One at a time, 10 films with (11-20) faces are calculated with PBEsol in VASP 6.6.1 until one shows a surface energy of 0.750 J/m², within 0.060 J/m².

The mean nearest-neighbour distance of each candidate is known from earlier calculations and is listed below.

| candidate | crystal structure | film | mean nearest-neighbour distance (Å) |
|---|---|---|---|
| InAlN2(11-20) | P3m1 | 6.6 Å | 1.90 |
| TaInSe2(11-20) | P-6m2 | 8.5 Å | 2.63 |
| PtSb2(11-20) | P-3m1 | 9.8 Å | 2.63 |
| HfTiN2(11-20) | P-6m2 | 8.9 Å | 2.08 |
| MgCdSe2(11-20) | R-3m | 5.9 Å | 2.70 |
| AlIn3P4(11-20) | P3m1 | 6.1 Å | 2.45 |
| W2MoN3(11-20) | P-6m2 | 8.5 Å | 2.10 |
| BaPtSb(11-20) | P-6m2 | 4.5 Å | 2.81 |
| Al3Ga2Sb4As(11-20) | R3m | 8.6 Å | 2.59 |
| LiMoO2(11-20) | R-3m | 8.3 Å | 2.01 |

Since earlier results for films with (11-20) faces show a larger mean nearest-neighbour distance mostly going with a lower surface energy, the candidates are chosen accordingly.

For Al3Ga2Sb4As(11-20), the first candidate, the result is 0.586 J/m². Since the result is too low, the next candidate has a smaller mean nearest-neighbour distance. This is AlIn3P4(11-20), at 2.45 Å, and it gives 0.697 J/m². Since this is within the tolerance of the target value, this crystal is the one that was looked for, found after two runs.